The question is which of 12 crystals that contain caesium has a minimum direct gap of 7.225 eV, within 0.200 eV. The minimum direct gap is calculated with PBEsol in GPAW, one candidate at a time.

Earlier calculations give the formation energy of every candidate, listed below.

```
candidate,formation energy (eV/atom)
CsKHfF6 (P3m1),-3.41
Cs5Br2Cl3 (Cmmm),-1.97
CsLiSe (P4/nmm),-1.21
Cs2CdPbCl6 (P4/mmm),-1.54
Cs6ZnSnS6 (Cm),-1.08
CsNaPb2Br6 (P4/mmm),-1.25
CsLu2AsC (P4mm),-0.34
CsSrCl3 (Cmcm),-2.36
CsBr (P6_3/mmc),-1.87
CsNaPb2Cl6 (P4/mmm),-1.40
Cs2GePbBr6 (P4/mmm),-1.33
Cs2GeSnBr2Cl4 (I4/mmm),-1.41
```

To pick the next candidate, it helps that earlier results for crystals that contain caesium show the minimum direct gap mostly falling as the formation energy rises: a higher formation energy tends to mean a smaller minimum direct gap.

1. I began with CsNaPb2Br6 and got a minimum direct gap of 1.407 eV.
2. Since the result is below the target, I picked CsKHfF6, with a lower formation energy of -3.41 eV/atom, and got 7.226 eV.

It falls within the tolerance, so the crystal has been found.